The aim is to find the thickness of a film with (11-20) faces that brings the mean nearest-neighbour distance of GaCuO2 (R-3m) to 1.8601 Å with a tolerance of 0.0010 Å. Calculations are carried out at the PBEsol level in the unnamed plane-wave code. No settings other than 4.5, 5.9, 7.4 and 8.9 Å were included in the calculations.

An initial run at 5.9 Å yields 1.8518 Å.

With the result too low and only one point available, the trend cannot be inferred, so we also calculate at 8.9 Å, obtaining 1.8601 Å.

This value meets the target within the tolerance, and no further calculations are required.